This search covers 13 crystals that contain phosphorus. It looks for a shear modulus of 59 GPa, within 6 GPa. Each run is an r2SCAN+rVV10 calculation in VASP for a single candidate. Earlier calculations give the volume per atom for every candidate. The table lists them.

```json
[
  {"candidate": "BPO4 (I-4)", "volume per atom (Å³)": 10.296},
  {"candidate": "BP (wurtzite)", "volume per atom (Å³)": 11.599},
  {"candidate": "InP (zinc blende)", "volume per atom (Å³)": 25.474},
  {"candidate": "AlGaSbP (Pmm2)", "volume per atom (Å³)": 24.298},
  {"candidate": "RuP2 (Pnnm)", "volume per atom (Å³)": 14.479},
  {"candidate": "BP (zinc blende)", "volume per atom (Å³)": 11.596},
  {"candidate": "Al3AsP2 (P3m1)", "volume per atom (Å³)": 21.141},
  {"candidate": "In3AsP2 (P3m1)", "volume per atom (Å³)": 26.341},
  {"candidate": "AlGaBiP (Pmm2)", "volume per atom (Å³)": 25.359},
  {"candidate": "Ga3AsP2 (P3m1)", "volume per atom (Å³)": 20.882},
  {"candidate": "BP (P-6m2)", "volume per atom (Å³)": 16.284},
  {"candidate": "Al3P2N (P3m1)", "volume per atom (Å³)": 16.765},
  {"candidate": "InP (wurtzite)", "volume per atom (Å³)": 25.480}
]
```

Earlier results for crystals that contain phosphorus show a trend. Those with a larger volume per atom mostly have a lower shear modulus. This guides the choice of candidates. The first calculation is for Al3AsP2. The result is 49 GPa. Too low. The next pick is Al3P2N, whose volume per atom is smaller, at 16.765 Å³. It gives 55 GPa. This is the crystal looked for. The search concludes.